The goal is a strain normal to the plane of -1.0 % for AlInCO (P3m1), with a tolerance of 0.2 %. We vary the biaxial strain in the (0001) plane and calculate each case with PBEsol in VASP 6.6.1. Not every setting can be computed. The runs are limited to -2.4, -1.2, +1.2 and +2.4 %.

Our first run is at -2.4 %. It yields 1.8 %. Here the result is too high. Since a crystal that is stretched in a plane usually gets thinner across it, we can tell where to look rather than guess. The next run uses -1.2 %, and it yields 0.9 %. The last two runs define a straight line. It meets the target at about +1.3 %, so we take the nearest setting, +1.2 %. The result is -1.0 %. This meets the target of -1.0 % within the tolerance. The search took three runs.

All runs mentioned above are shown in the table below. Their order follows the order of the work.

| strain (%) | normal strain (%) |
|---|---|
| -2.4 | 1.8 |
| -1.2 | 0.9 |
| 1.2 | -1.0 |